Our target is a mean nearest-neighbour distance of 2.6099 Å for TiTaCo2Rh2Ru2 (Pmmm), within 0.0030 Å. We vary the biaxial strain in the (001) plane and calculate each setting with PBEsol in VASP 6.6.1. We restrict the search to -2.4, -1.2, 0, +1.2 and +2.4 %, since these are the only settings at which a run is possible.

We start with 0 % and obtain 2.6253 Å. So far the result is too high. We know that stretching a crystal usually moves its atoms apart. This points us to −2.4 %, and the run there gives 2.5781 Å. We fit a straight line to the last two runs and read off about −0.8 %. The run at −1.2 %, nearest to that, gives 2.6098 Å. The result matches 2.6099 Å within the tolerance, which ends the search.